The share of Zr replaced by Hf is sought at which the shear modulus of ZrN (rock salt) comes to 159 GPa (tolerance 1 GPa). Method: PBEsol in VASP 6.6.1. Runs can be made at 0, 25, 50, 75 and 100 % only.

At 50 %: 164 GPa. Too high, so a probe at 0 % follows and gives 159 GPa. This lies within the tolerance. Done after two runs.